Which of 13 crystals that contain chromium has a band gap on the k-point mesh of 1.99 eV, within 0.10 eV? The band gap on the k-point mesh is calculated with PBE+U in VASP, one candidate at a time. A gap below 0.1 eV counts as zero.

Earlier calculations give the formation energy for each candidate, as listed below.

| candidate | formation energy (eV/atom) |
|---|---|
| Sr2CrSO6 (I4/m) | -2.276 |
| Cr2SnO4 (Ama2) | -1.753 |
| LiMn2Cr3O8 (R-3m) | -2.181 |
| Ba4CaCr5O15 (P4/m) | -2.516 |
| Mg4Cr2O7 (Cmce) | -2.552 |
| K2MgCrF7 (Imma) | -3.336 |
| SrCrFeO4 (Cmc2_1) | -2.232 |
| Cs2V2CrO8 (Pba2) | -2.302 |
| Rb3KCr2F12 (P-4m2) | -2.977 |
| Cr3AgO2F6 (P2_1/c) | -2.469 |
| Na4Cr3NiO8 (P2/m) | -2.041 |
| YCr2SbO6 (C2/c) | -2.388 |
| Mn4Cr3CdO12 (R-3) | -1.907 |

Among crystals that contain chromium, a higher formation energy mostly goes with a smaller band gap on the k-point mesh, according to earlier results. The search uses this as a guide. For a start, LiMn2Cr3O8 is taken. Its band gap on the k-point mesh is 0.00 eV. Too low. The search moves to a lower formation energy and takes Rb3KCr2F12 (-2.977 eV/atom). Its result is 1.92 eV. This crystal is the one that was looked for, and the search ends after two runs.